Finding the strain along [110] under uniaxial stress that gives Cu2Au (I4/mmm) a chosen transverse strain

I tried to determine the strain along [110] under uniaxial stress at which Cu2Au (I4/mmm) reaches a transverse strain of -0.32 %, allowing a deviation of 0.03 %. All runs were done with PBE in SIESTA 5.4.2. My calculations are limited to the settings -1, -0.5, +0.5 and +1 %.

The first calculation was at -0.5 %, and the result was 0.16 %.

Because a crystal that is stretched in one direction usually shrinks across it, and my value was too high, I tried +0.5 % next and obtained -0.16 %.

A straight line through the last two runs reaches the target at about +1.00 %. The nearest setting I could use was +1 %, and it gave -0.31 %.

That is close enough to the target of -0.32 %, and the search ended after three runs.